The question here is which biaxial strain in the (001) plane sets the band gap of Sc2GeTe2Se2 (I-4m2) to 0.27 eV, within 0.01 eV, and we answer it with PBE calculations in SIESTA. The crystal structures come from an earlier relaxation with r2SCAN. Only the settings -2, -1, 0, +1 and +2 % are open to calculation.

At +1 %, the first run yields 0.49 eV. Since the result is too high and one run does not fix the direction, a second run follows at 0 %. It gives 0.42 eV.

A linear estimate from the last two runs places the target near -2.1 %. We run at -2 %, the closest setting available, and obtain 0.27 eV. With this value inside the tolerance, no further run is needed.